Which biaxial strain in the (001) plane brings the minimum direct gap of Al4AsP3 (I-42m) to 1.326 eV, give or take 0.006 eV? The answer comes from LDA calculations in CP2K. At present, the runs are limited to -1, -0.5, 0, +0.5 and +1 %.

Starting at 0 % gives a value of 1.439 eV. This is too high, and one run does not show which way to go, so a second run follows at -0.5 %. It gives 1.448 eV.

With the previous step going the wrong way, the search turns to the other side, at +0.5 %, where the result is 1.386 eV. A straight line through the last two runs reaches the target at about +1.47 %. The nearest available setting is +1 %, which gives 1.330 eV. With the target of 1.326 eV met within the tolerance, the search ends.